A screen of films with (11-20) faces that contain arsenic by electron affinity

The target is an electron affinity of 3.833 eV, within 0.020 eV. There are 8 films with (11-20) faces that contain arsenic to choose from. Candidates are calculated one by one, using PBE+D3(BJ) in SIESTA. These calculations used fixed structures. They had been relaxed earlier with PBEsol.

Each candidate's band gap comes from an earlier calculation. The table gathers these values.

| candidate | crystal structure | film | band gap (eV) |
|---|---|---|---|
| Cd2AsBr(11-20) | P3m1 | 8.9 Å | 0.973 |
| Al4Ga2Sb3As3(11-20) | – | 9 Å, As at the surface | 0.852 |
| GaAlAs2(11-20) | P3m1 | 16.0 Å | 1.195 |
| In2AsP(11-20) | R3m | 8.5 Å | 1.249 |
| Al5Sb4As(11-20) | R3m | 8.6 Å | 0.766 |
| Al2GaIn2As5(11-20) | R3m | 6.2 Å | 0.390 |
| Ga2AsP(11-20) | P3m1 | 3.9 Å | 1.926 |
| Al2Ga3Sb2As3(11-20) | R3m | 8.3 Å | 0.867 |

Earlier results for films with (11-20) faces that contain arsenic show a trend. Those with a larger band gap mostly have a smaller electron affinity. This guides the choice.

Start with Al5Sb4As(11-20). The calculation gives 4.008 eV. That is too high. So the next crystal should have a larger band gap. The choice is Cd2AsBr(11-20), with a band gap of 0.973 eV. It gives 4.147 eV. Cd2AsBr(11-20) shows the limits of the guide. Its result is further from the target. The band gap does not explain everything. The search goes on. Being too high, this points towards a larger band gap. The candidate In2AsP(11-20), with a band gap of 1.249 eV, gives 3.748 eV. A linear estimate points to a band gap of roughly 1.190 eV. Of the remaining crystals, GaAlAs2(11-20) is closest, with 1.195 eV. The calculation gives 3.836 eV. The result for GaAlAs2(11-20) is 3.836 eV. That is within the tolerance. The search ends after four runs.